### Search among films with (110) faces for a target electron affinity

Target: an electron affinity of 5.5 eV, within 0.2 eV. Candidates: 10 films with (110) faces. Each is calculated in turn with LDA in Quantum ESPRESSO. For each candidate, the mean nearest-neighbour distance was calculated earlier. The table below collects these values.

```
candidate       crystal structure    film  mean nearest-neighbour distance (Å)
Cs2NaScF6(110)              Fm-3m  12.1 Å                                2.198
Sc2InN3(110)               I4/mmm   4.5 Å                                2.137
SiO2(110)                  rutile  14.7 Å                                1.729
ScAlN2(110)                P4/mmm  10.7 Å                                2.062
Ta2O5(110)                   Cmmm  11.0 Å                                1.897
CsKO(110)            half-Heusler   4.7 Å                                2.536
InP(110)              zinc blende   8.2 Å                                2.500
NbBO4(110)               I4_1/amd   4.4 Å                                1.566
CaF2(110)                fluorite   9.4 Å                                2.256
TiO2(110)                P4_2/mnm  12.9 Å                                1.854
```

The choice of candidates relies on earlier results for films with (110) faces. There, the electron affinity mostly falls as the mean nearest-neighbour distance rises. Those with a larger mean nearest-neighbour distance mostly have a smaller electron affinity.

First, InP(110) is tried. Its electron affinity is 4.2 eV. The last result is too low. A crystal with a smaller mean nearest-neighbour distance is next. This is CaF2(110), with a mean nearest-neighbour distance of 2.256 Å. It gives 1.1 eV. With CaF2(110), the value moved the wrong way. So the mean nearest-neighbour distance alone does not decide the outcome. Since the value is too low, NbBO4(110) follows. Its mean nearest-neighbour distance of 1.566 Å is smaller. The calculation gives 5.6 eV. The condition is fulfilled by this crystal. No further candidates are examined.